Among 8 crystals of space group P4/nmm, a crystal with a bulk modulus of 28.9 GPa, within 7.0 GPa, was sought. Candidates were calculated one after another using r2SCAN in the unnamed code.

Values of volume per atom for each candidate, taken from earlier calculations, were as follows.

| candidate | volume per atom (Å³) |
|---|---|
| BaAl2 | 29.473 |
| ZrIrP2 | 15.993 |
| TaRuGe | 15.905 |
| ZnFe2Co4Si | 11.064 |
| KMgBi | 33.652 |
| YTiSn | 24.106 |
| ZrVN | 12.750 |
| ZrTiCu | 17.336 |

The choice was guided by earlier results for crystals of space group P4/nmm: in most of them, a larger volume per atom came with a lower bulk modulus.

1. The first calculation, for ZrTiCu, gave 117.0 GPa.
2. The value was too high. The search moved to a larger volume per atom with YTiSn (24.106 Å³), which gave 81.1 GPa.
3. To bring the value down toward the target, BaAl2 was taken next for its larger volume per atom of 29.473 Å³. The result was 26.2 GPa.

Its result lay close enough to the target of 28.9 GPa, so this was the crystal that was looked for.